The target is a formation energy of -0.73 eV/atom for ZrHfCo4Si4 (Cmmm), with a tolerance of 0.02 eV/atom. The setting varied is share of Si replaced by Ge. Each run is a PBEsol calculation in Quantum ESPRESSO 7.5. Runs are available only at 0, 25, 50, 75 and 100 %.

The first calculation is done at 50 %. It gives -0.68 eV/atom.
The value is above the target. A second run at 0 % is needed to find the direction. It gives -0.85 eV/atom.
A straight line through the last two runs reaches the target at about 35 %. The nearest available setting is 25 %. It gives -0.76 eV/atom.
The target of -0.73 eV/atom is bracketed by 25 % and 50 %. These are adjacent settings. Neither result lies within the tolerance. 25 % gives the closest value, -0.76 eV/atom. On a straight line between the two, the target is reached at about 34 %.